Target: a volume per atom of 10.50 Å³ for IrO2 (rutile), within 0.01 Å³. Variable: pressure. Method: PBEsol in VASP. The calculations can be done at 0, 1.5, 3 and 6 GPa and at no other setting.

A first calculation at 6 GPa yields 10.40 Å³.
Because pressure lowers the volume per atom and the current value is too low, the next setting to try is 1.5 GPa. This yields 10.56 Å³.
By a linear estimate the target lies near 3.2 GPa. The nearest setting available is 3 GPa. Result: 10.50 Å³.
This lies within the tolerance. The search ends.